At which biaxial strain in the plane normal to [001] does the minimum direct gap of AgCl (rock salt) come to 3.07 eV, within 0.01 eV? To answer this, PBEsol calculations are run in the unnamed plane-wave code at several settings. The set of settings for which runs can be carried out is fixed to -2, -1.5, -1, -0.5, 0, +0.5, +1, +1.5 and +2 %.

A first run is made at 0 %. It gives 3.03 eV. The value so far is too low, but one run gives no direction. A second run at -1.5 % gives 3.10 eV. The last two results define a straight line that reaches the target at about -0.86 %. Since the closest setting available is -1 %, the next run uses it and gives 3.07 eV. The search is complete after three runs, because this value is within the tolerance.